## Matching a target formation energy within a set of crystals that contain aluminium

A search is made among 8 crystals that contain aluminium for a formation energy of 0.231 eV/atom, within 0.050 eV/atom. One candidate at a time is calculated, with MS2 in VASP 6.6.1.

Earlier calculations give the following values of mean nearest-neighbour distance for the candidates.

```
candidate	mean nearest-neighbour distance (Å)
Sr2NbAlO6 (Fm-3m)	2.087
YAlRh3 (cubic perovskite)	2.419
Al2Ga2PN3 (Pmm2)	1.977
AlCuRu (half-Heusler)	2.425
AlGaBiAs (I2_12_12_1)	2.533
Sc3AlGaN5 (Cm)	2.128
Al3InP3N (Pmm2)	2.242
TiAl3Ni2 (P4/mmm)	2.528
```

The choice was guided by earlier results for crystals that contain aluminium: where the mean nearest-neighbour distance is larger, the formation energy is mostly higher as well. A first calculation, for Sc3AlGaN5, gives −1.461 eV/atom. To bring the result up, AlCuRu is calculated next, with a larger mean nearest-neighbour distance of 2.425 Å. It gives 0.261 eV/atom. The target of 0.231 eV/atom is met by this crystal. The search is complete after two runs.